The volume per atom of Fe2SiGe (P-6m2) depends on the biaxial strain in the (0001) plane, and PBEsol runs in the unnamed plane-wave code are used to find where it reaches 13.30 Å³, within 0.03 Å³. Calculations can be performed at 0, +1, +2 and +3 % only.

At 0 %, the first run yields 13.13 Å³.
The current value is too low. Since stretching a crystal usually gives it more volume, the next run uses +1 %, which gives 13.31 Å³.
That lies within the tolerance, which ends the search.